### Searching among crystals of four elements for a crystal with a chosen band gap

Target for this search: a band gap of 1.796 eV, within 0.100 eV, among 16 crystals of four elements. Candidates are calculated in turn with PBEsol in GPAW. Before these calculations, all structures were relaxed with PBE.

The table gives the known mean atomic mass of every candidate.

```
candidate	mean atomic mass (u)
BaSrTi2O6 (P4mm)	41.67
AlGa4In3O12 (P-3m1)	42.12
Cd2PbSeS2 (P3m1)	95.85
TiSiCO6 (P2)	20.44
YScInN3 (I4mm)	48.45
NaLi3C2O6 (C2/m)	13.65
NaLiMn2Te4 (Pm)	81.28
Si12SnPbC2 (R3m)	42.93
In2AgAuPd2 (P-6m2)	124.55
Li2BiAsF12 (P-1)	32.86
Cr2WMoN2 (P4mm)	68.63
ZnPb2Te2S (P3m1)	127.84
Al8Cu2PtIr (C222)	60.85
Hf3Mo3Si2C4 (P-3m1)	77.29
KZrAgS3 (Cmcm)	55.73
NbCr2WN2 (P4/nmm)	68.13
```

Guiding the choice is a rule from earlier results for crystals of four elements: as mean atomic mass rises, band gap mostly falls.

For the first candidate, KZrAgS3, the band gap comes out at 0.793 eV. Since the result is too low, Li2BiAsF12 is chosen next for its lower mean atomic mass of 32.86 u, and it gives 2.581 eV. Joining the last two results by a straight line gives a mean atomic mass of about 42.90 u. Si12SnPbC2, with 42.93 u, is nearest among those left and yields 0.000 eV. Next, BaSrTi2O6 is chosen, since its mean atomic mass of 41.67 u lies nearest to the 35.92 u given by a straight line through the last two results. It gives 1.789 eV. With this result the crystal that was looked for has been found.